Ni4W (I4/m): which share of Ni replaced by Pt gives a lattice parameter c of 3.6258 Å, to within 0.0200 Å? Calculations with PBEsol in the unnamed plane-wave code should answer this. Only 0, 25, 50, 75 and 100 % can be run, and nothing else is available.

Began at 75 % and got 3.8037 Å. Too high so far, and one run does not show which way to move. Second run at 100 %: 3.8870 Å. A straight line through the last two runs reaches the target at about 22 %. Nearest available setting is 25 %, which gives 3.6157 Å. This is close enough to 3.6258 Å, so the search ends here, after three runs.